We calculate the density of states near the Fermi level of 10 crystals of space group P4/mmm that contain ruthenium one by one with PBEsol in the unnamed plane-wave code until one lands within 0.04 states/eV per atom of 1.10 states/eV per atom.

Each candidate's mean atomic mass is already known and appears below.

| candidate | mean atomic mass (u) |
|---|---|
| Sr2RuPbO6 | 58 |
| AlGaRu2 | 75 |
| TiRu2Mo | 86 |
| Al3AuRu2 | 80 |
| CuRu3 | 92 |
| NbAl2Ru3 | 75 |
| Ta2CoRu | 130 |
| Pt3Ru | 172 |
| TaCo2Ru | 100 |
| La2TiRuO6 | 52 |

For crystals of space group P4/mmm that contain ruthenium, earlier results link a higher mean atomic mass to a higher density of states near the Fermi level in most cases, and the search follows this trend.

The first calculation, for Sr2RuPbO6, returns a density of states near the Fermi level of 0.33 states/eV per atom. That is too low, so the next candidate has a higher mean atomic mass: Ta2CoRu, at 130 u. It gives 1.10 states/eV per atom. This crystal meets the target of 1.10 states/eV per atom, so the search ends after two runs.